It is to be determined at which shear strain between [001] and [100] the mean nearest-neighbour distance of Ti6AlInC2 (P4/mmm) reaches 2.2503 Å, within 0.0006 Å. This is answered by calculations with PET-OMAD-S in UPET. Runs are possible at the following settings only: 0, +2.25, +4.5 and +6.75 %.

The search is started at 0 %, where 2.2520 Å is found. The first run was made at the extreme setting of the range, and the value obtained there was too high. Only settings on one side remain, so +2.25 % is run next. It gives 2.2490 Å. The search ends without a match. Between 0 % and +2.25 %, which are neighbours among the available settings, the target of 2.2503 Å is crossed, yet both results fall outside the tolerance. +2.25 % comes closest, giving 2.2490 Å. Linear interpolation places the target at about +1.3 %.